# Tuning the electron affinity of MgCdTe2 (R3m) through the thickness of a film with (11-20) faces

We want to know the thickness of a film with (11-20) faces for which the electron affinity of MgCdTe2 (R3m) comes to 3.78 eV within 0.02 eV. Calculations with PBEsol, carried out in VASP, will tell us. You are limited to the settings 4.6, 6.9, 9.2 and 11.4 Å, and no runs can be made at values in between.

We begin with a run at 9.2 Å, which gives 3.69 eV. The value lies below the target. Since one run does not show the direction, we try 11.4 Å next, which gives 3.77 eV. Since the value now falls within the tolerance, no further runs are needed, and the search finishes after two runs.